The question is which of 12 crystals that contain sulfur has a band gap of 1.627 eV, within 0.090 eV. I calculate the band gap for one candidate at a time with PBEsol+U in Quantum ESPRESSO. All structures used here had first been relaxed with PBEsol.

The mean atomic mass is already known for each candidate:

| candidate | mean atomic mass (u) |
|---|---|
| ZnPbSeS (P3m1) | 96 |
| ZnHgSeS (P3m1) | 94 |
| Zn4Te3S (P-43m) | 85 |
| ZnCdSeS (P3m1) | 72 |
| Ag2HgSiTe3S (Cm) | 107 |
| Cd2SeS (P3m1) | 84 |
| CuCSN (R3m) | 30 |
| Hg2SeS (P3m1) | 128 |
| ZnS (R3m) | 49 |
| MgZnSeS (P3m1) | 50 |
| Zn2SeS (P3m1) | 60 |
| Zn4TeS3 (P3m1) | 61 |

In earlier results for crystals that contain sulfur, the ones with a higher mean atomic mass have mostly shown a smaller band gap. This guides which candidate I try next.

I start with Hg2SeS. Its band gap comes out as 0.000 eV.

Too low. The next candidate has a lower mean atomic mass: ZnCdSeS (72 u). The result is 0.582 eV.

The value is below the target. I move to CuCSN, whose mean atomic mass is lower (30 u), and obtain 2.466 eV.

Drawing a straight line through the last two results gives a mean atomic mass of about 49 u for the target. Of those left, ZnS is closest, at 49 u. The result is 2.225 eV.

With the result above the target, I go to a higher mean atomic mass and calculate Zn4TeS3 (61 u). It gives 0.285 eV.

A straight line through the last two results puts the target at a mean atomic mass of about 53 u. Among the remaining candidates, MgZnSeS comes nearest (50 u). It gives 1.660 eV.

That matches the target of 1.627 eV within the tolerance, and I stop after six runs.